Which of 14 crystals that contain gallium has a volume per atom of 19.38 Å³, within 0.30 Å³, is determined with PBE+U in VASP 6.6.1, the volume per atom being calculated for one candidate at a time.

Known values of the mean atomic mass are given for all candidates in the following table.

```
candidate           mean atomic mass (u)
Gd2Ga2Ni3 (Pmma)                   90.00
Na2GaFeF7 (Imma)                   27.68
Gd2ErGa8Ni3 (Immm)                 86.83
Ba2VGaO6 (Fm-3m)                   49.13
Gd2MnGa8 (P4/mmm)                  84.29
Ga2Ni3O6 (Cm)                      37.41
EuGaNi2 (Pnma)                     84.77
MnGa7Bi4O18 (P2)                   55.56
EuGa3Ni2 (Cmcm)                    79.75
GdCr10Ga3C (Fmm2)                  59.89
CrGa2O5 (Cmcm)                     33.93
Mn2Ga2In2O9 (Pbam)                 41.53
EuGa2In (I4_1/amd)                101.56
Gd2Ga8Rh (P4/mmm)                  88.65
```

Earlier results for crystals that contain gallium show that a higher mean atomic mass mostly goes with a larger volume per atom. This is used to guide the choice.

The search starts with Ga2Ni3O6, giving 11.38 Å³. The result falls short of the target, and a candidate with a higher mean atomic mass is therefore chosen, namely Gd2Ga8Rh (88.65 u). It yields 19.26 Å³. The target is met by this crystal, so no further candidates are examined.